The target was a volume per atom of 12.77 Å³ for ScAl2InN4 (I-4), within 0.01 Å³, reached by varying the biaxial strain in the (001) plane. The calculations used PBE in VASP 6.6.1. Runs were possible only at -1, 0, +1 and +2 %.

A first calculation at -1 % returned 12.68 Å³. The value so far was too low. Since stretching a crystal usually gives it more volume, the next run used 0 %, which gave 12.77 Å³. This was close enough to 12.77 Å³ to end the search. In total it took two runs.